This entry follows a search among 15 crystals of space group Cmmm for a formation energy of −3.711 eV/atom, to within 0.090 eV/atom. Each candidate was calculated in turn with PET-MAD-S 1.6+D3(BJ) in UPET. The table below gives the mean atomic mass of each candidate, which is known beforehand.

```
candidate    mean atomic mass (u)
ZnCdH2F2                    36.30
AuSbF4                      65.79
TiSnF8                      31.86
InAuF4                      64.63
Rb2Ca2BrCl5                 50.82
AuBiCl4                     91.29
NbGaF8                      31.46
AlAuF4                      49.99
TaBiF8                      54.19
SrZnH2F2                    32.17
RbKAl2F8                    27.54
KAl2AgF8                    29.41
NaBiS2                      74.02
ScAuF4                      52.99
AuPF4                       50.66
```

Earlier results for crystals of space group Cmmm show that those with a higher mean atomic mass mostly have a higher formation energy. This guides the choice of the next candidate.

The first candidate is AlAuF4, whose formation energy comes out at −2.613 eV/atom. Too high, so we looked for a lower mean atomic mass. The choice is KAl2AgF8, whose mean atomic mass is 29.41 u, and the result is −3.309 eV/atom. Since the value is too high, the next candidate should have a lower mean atomic mass. That is RbKAl2F8, at 27.54 u, and it yields −3.691 eV/atom. This crystal meets the target of −3.711 eV/atom and is the one we wanted. The search took three runs.